Among 11 crystals of three elements we look for a crystal whose density is 5.831 g/cm³ to within 0.300 g/cm³. Each candidate is calculated separately with SevenNet-l3i5, using SevenNet. The mean atomic mass of each candidate is already known and listed below.

| candidate | structure | mean atomic mass (u) |
|---|---|---|
| ZrSi2O6 | C222 | 27.04 |
| Ga4Bi3As | Amm2 | 122.59 |
| AlW6Si | Pm-3 | 144.76 |
| BaVS3 | P6_3/mmc | 56.89 |
| SrTiO3 | P4mm | 36.70 |
| NiAg2Sn | Pmm2 | 98.29 |
| HfSi3O8 | C2/m | 32.56 |
| Mg5Zn2O7 | Immm | 26.02 |
| Al2AsP | Ima2 | 39.96 |
| NbGaO4 | P2/c | 37.77 |
| TiMoC2 | Pmm2 | 41.96 |

The choice is guided by a trend seen in earlier results for crystals of three elements: where the mean atomic mass is higher, the density is mostly higher. We start with AlW6Si, which gives 15.318 g/cm³. The last value is too high. Choosing a lower mean atomic mass leads to HfSi3O8, with a mean atomic mass of 32.56 u, which gives 5.957 g/cm³. Its result lies within the tolerance, so this is the crystal that was looked for.